The task is to find the biaxial strain in the (10-10) plane at which Te (P3_221) has a density of 6.500 g/cm³, within 0.010 g/cm³. Calculations with PBE+D3(BJ) in VASP 6.6.1 provide the answer. Only the settings -2, -1, 0, +1 and +2 % are available for runs.

At 0 %, the first calculation yields 6.613 g/cm³. So far the result is too high. We know that stretching a crystal usually lowers its density. This tells us which side to search, and the next run uses +1 %, which gives 6.558 g/cm³.

A linear estimate from the last two runs points to about +2.1 %. You take the closest setting, +2 %, and get 6.501 g/cm³. The value is within the tolerance, and the search ends after three runs.